The target is a lattice parameter b of 4.333 Å for GeSnSb4Te8 (Cm), within 0.020 Å, and the variable to adjust is the share of Te replaced by S. Each run was a calculation with rev-vdW-DF2 in VASP 6.6.1. It should be said that runs could only be carried out at 0, 37.5, 50, 75 and 100 %, and no intermediate settings were considered.

At 100 %, the first calculation gives 3.904 Å.

The first run used the setting at one end of the available range, and the value it gave was too low. This meant that only the settings on one side of it were left to try, so the next run used 50 %, which gave 4.130 Å.

A linear estimate based on the last two runs gives about 5 %. The nearest available setting is 0 %, and there the result is 4.321 Å.

The result is within the tolerance of the target, so the search finished after three runs.